Tuning the volume per atom of HfSeS (P2/m) by varying the strain along [001] under uniaxial stress

For HfSeS (P2/m), find the strain along [001] under uniaxial stress that gives a volume per atom of 23.77 Å³, within 0.01 Å³. Method rev-vdW-DF2, program CP2K. Choice of setting is restricted to -1, -0.5, 0, +0.5 and +1 %.

The first setting, 0 %, gives 23.62 Å³.

Because stretching a crystal usually gives it more volume and the current value is too low, +0.5 % is tried next. It gives 23.69 Å³.

A straight line through the last two results points to about +1.07 %. +1 % is the nearest setting and gives 23.77 Å³.

That meets the target of 23.77 Å³ within tolerance after three runs. Search complete.